Which of 11 crystals of space group I4/mmm has a density of 6.0 g/cm³, within 0.6 g/cm³? We calculate the density for one candidate at a time, using PBE in VASP 6.6.1. The following table lists the mean atomic mass of the candidates, which is already known.

| candidate | mean atomic mass (u) |
|---|---|
| Pt2B2Cl | 89.45 |
| In2W | 137.83 |
| Na3B | 19.95 |
| Ta | 180.95 |
| SiGe5 | 65.21 |
| PdPt2 | 165.53 |
| Mg2W | 77.48 |
| CsI2 | 128.90 |
| WCl2F2 | 58.55 |
| K2H | 26.40 |
| Ba4Er | 143.32 |

I used a trend from earlier results for crystals of space group I4/mmm. In these, a higher mean atomic mass mostly comes with a higher density.

The first candidate is CsI2. Its density comes out as 4.0 g/cm³. This is too low. So we pick a crystal with a higher mean atomic mass: Ba4Er, with 143.32 u. It gives 4.2 g/cm³. Since the result is too low, we look for a higher mean atomic mass. PdPt2 has 165.53 u. Its result is 17.6 g/cm³. At this point no candidate is left to try in the expected range. The search rule and the earlier results put the mean atomic mass of the wanted crystal between 143.32 u and 165.53 u. The closest we found was Ba4Er, at 4.2 g/cm³. The search ends without a crystal that fits.